## Which of the crystals that contain germanium has the wanted minimum direct gap

We search 10 crystals that contain germanium for a minimum direct gap of 3.671 eV, within 0.100 eV. Candidates are calculated one by one with HSE06@PBE in GPAW 26.7.0. The structures were relaxed beforehand with r2SCAN.

The mean atomic mass of every candidate is known in advance. It is listed below.

| candidate | structure | mean atomic mass (u) |
|---|---|---|
| Si4GeC5 | Cm | 24.5 |
| Si5Ge2PbC4 | R3 | 45.1 |
| Ge2SnN4 | P2_1/m | 45.7 |
| BaGe6N8 | Imm2 | 45.7 |
| Ge3N2O3 | Cmc2_1 | 36.7 |
| Si3GeO8 | Fmm2 | 23.7 |
| GeSeS | I2_12_12_1 | 61.2 |
| CsGeIBr2 | Amm2 | 98.4 |
| GeSnO4 | P-6m2 | 42.6 |
| Si2GeSnO8 | Pm | 31.3 |

Among crystals that contain germanium, those with a higher mean atomic mass mostly have a smaller minimum direct gap, according to earlier results. The search follows this.

We start with Ge2SnN4, which gives 2.527 eV. The result falls short of the target, so a lower mean atomic mass is needed. Ge3N2O3 has 36.7 u and gives 2.835 eV. Since the value is too low, the next candidate has a lower mean atomic mass. That is Si3GeO8, with 23.7 u. Its result is 6.741 eV. A straight line through the last two results puts the target at a mean atomic mass of about 33.9 u. The closest remaining candidate is Si2GeSnO8, at 31.3 u. It gives 4.303 eV. This search found nothing. The target was 3.671 eV. Read with the search rule, the results so far put the mean atomic mass of the wanted crystal between 31.3 u and 36.7 u. No remaining candidate has a mean atomic mass in that range. The nearest result was 4.303 eV, for Si2GeSnO8.